Among 11 crystals of space group P31m, one with a bulk modulus of 61.8 GPa, within 5.0 GPa, was to be found. Candidates were calculated one at a time with MACE-MPA-0 in MACE 0.3.16.

From earlier calculations, the following values of mean nearest-neighbour distance are available for the candidates:

| candidate | mean nearest-neighbour distance (Å) |
|---|---|
| Hf3W2MoC3N3 | 2.20 |
| V5Mn5Si6 | 2.39 |
| In6Sb5N | 2.58 |
| Ga3B2SbAs3N3 | 1.93 |
| Zn6Te5O | 2.39 |
| AlIn5N6 | 2.07 |
| Mg3Si2GeN6 | 1.81 |
| Si9GeSn2 | 2.42 |
| Sc3Al3Ga5BN12 | 1.88 |
| Mg6Te5Se | 2.73 |
| Na6Te5O | 2.69 |

Earlier results for crystals of space group P31m show that those with a larger mean nearest-neighbour distance mostly have a lower bulk modulus, and this was used to guide the choice of candidates.

The search was started with Mg6Te5Se, which gave 36.0 GPa. Too low a result was obtained, and the next candidate, In6Sb5N, was picked for its smaller mean nearest-neighbour distance of 2.58 Å. Its result is 48.0 GPa. The last two results, joined by a straight line, reach the target at a mean nearest-neighbour distance of about 2.41 Å. The candidate nearest to this, Si9GeSn2 (2.42 Å), gave 76.3 GPa. No crystal meeting the criteria was identified in three runs. A mean nearest-neighbour distance in the range 2.42 Å to 2.58 Å is indicated by the results and by the rule used for the search, but no candidate that has not yet been tried lies in that range. The best result, 48.0 GPa, was obtained for In6Sb5N.